Which of the crystals of space group P3m1 has the wanted mean nearest-neighbour distance

I search 14 crystals of space group P3m1 for a mean nearest-neighbour distance of 1.9351 Å, within 0.0300 Å. Each candidate gets its own PBE calculation in VASP.

I start from the known mean atomic mass of the candidates, listed here.

| candidate | mean atomic mass (u) |
|---|---|
| Sc2GaInN4 | 41.3 |
| ZnSnAs2 | 83.5 |
| Ga2In3SbN6 | 57.5 |
| KLiS2 | 27.5 |
| HfWSi | 130.1 |
| Mg2Cd2HgTe5 | 111.2 |
| ZnCd2Te3 | 112.2 |
| Mg3Zn3TeS5 | 46.4 |
| RbNaNbSe2 | 71.9 |
| NiPtRuSi6 | 58.2 |
| Li6AlSn5 | 55.2 |
| Al2B2P3N | 22.8 |
| MnZn2CdO4 | 45.3 |
| Pt7SiGe | 162.9 |

The choice follows a trend from earlier results for crystals of space group P3m1: a higher mean atomic mass mostly comes with a larger mean nearest-neighbour distance.

For Mg3Zn3TeS5, the first candidate, the mean nearest-neighbour distance comes out at 2.4133 Å. The value is too high. Next is Al2B2P3N, with a lower mean atomic mass of 22.8 u, and it gives 1.9317 Å. This lies within the tolerance, so the search ends with this crystal after two runs.